Looking for the pressure that gives NiSi (Pmmn) the wanted lattice parameter a

This search looks for the pressure that brings the lattice parameter a of NiSi (Pmmn) to 2.892 Å (tolerance 0.006 Å). Calculations use PBEsol in SIESTA. The available settings are limited to 0, 4, 8 and 12 GPa, and the answer must be sought among these.

The first run, at 0 GPa, gives 2.986 Å.

With the value too high and knowing that pressure usually shortens the lattice parameters, we step over to 8 GPa. That run gives 2.895 Å. This falls within the tolerance of the target, and the search ends after two runs.